This search looked for a crystal among 11 crystals of space group I-4m2 with a longitudinal speed of sound of 5.482 km/s, within 0.100 km/s. The longitudinal speed of sound was computed one candidate at a time, with PET-MAD-S 1.6 in UPET 0.3.1. The mean atomic mass of each candidate was already known and is listed in the following table.

| candidate | mean atomic mass (u) |
|---|---|
| AlGa4Sb5 | 91 |
| Y2ScInN4 | 49 |
| Si5Sn | 43 |
| Ga2CuSbS2 | 65 |
| ZrHf2TiN4 | 69 |
| Zn3Te2Se | 88 |
| VInSi2O8 | 29 |
| Zn3Be2SeS4 | 42 |
| Al5As2P3 | 38 |
| Mg5TeSe4 | 57 |
| Ge4Sn | 82 |

The choice was guided by earlier results for crystals of space group I-4m2, in which a higher mean atomic mass was mostly found together with a lower longitudinal speed of sound. First, VInSi2O8 was calculated, giving a longitudinal speed of sound of 8.334 km/s. Because the result was too high, the search turned to a higher mean atomic mass. ZrHf2TiN4, with a mean atomic mass of 69 u, gave 6.326 km/s. From a straight line through the last two results, the target corresponded to a mean atomic mass of about 86 u. Among the candidates left, Zn3Te2Se was nearest at 88 u. Its result was 3.932 km/s. A straight line through the last two results put the target at a mean atomic mass of about 76 u. Of the remaining candidates, Ge4Sn came closest, with 82 u, and it gave 4.253 km/s. After four runs, the search ended without a match. Based on the results so far and the rule that guided the search, the wanted crystal should have had a mean atomic mass between 69 u and 82 u, but none of the untried candidates fell in that range. The closest result was that of ZrHf2TiN4, at 6.326 km/s.